Adjusting the biaxial strain in the (11-20) plane to reach a set density in TiTaSi2C4 (P3m1)

Using PBE in GPAW 26.7.0, we determined the biaxial strain in the (11-20) plane required for the density of TiTaSi2C4 (P3m1) to equal 5.651 g/cm³ within 0.010 g/cm³. Runs are available at -1.6, -0.8, 0, +0.8 and +1.6 % and at no other settings.

The first calculation, at 0 %, gave 5.677 g/cm³. The next setting, +0.8 %, was selected on physical grounds: the value so far was too high, and stretching a crystal usually lowers its density. This run gave 5.613 g/cm³. Although the target of 5.651 g/cm³ is bracketed by the results for 0 % and +0.8 %, two neighbouring settings, neither lies within the tolerance, so the search stops without a match. The closest result is 5.677 g/cm³, obtained with 0 %. Interpolating linearly, the target would be reached at roughly +0.33 %.